### Band gap of GeC (R-3m) as a function of biaxial strain in the (0001) plane

Goal: find the biaxial strain in the (0001) plane at which the band gap of GeC (R-3m) equals 0.52 eV to within 0.03 eV. Method: PBEsol calculations in Quantum ESPRESSO. The available settings are -1.2, 0, +1.2 and +2.4 %. Values between them cannot be run.

The first setting tried is 0 %, which gives 0.42 eV.

This is too low. One run does not show which direction to go, so a second run is made at +1.2 %. It gives 0.57 eV. Here the search stops without success. The closest result is 0.57 eV, from +1.2 %. It is one of two neighbouring settings, 0 % and +1.2 %, whose results lie on either side of the target of 0.52 eV. Neither is within the tolerance. A straight line between these two results meets the target at about +0.8 %.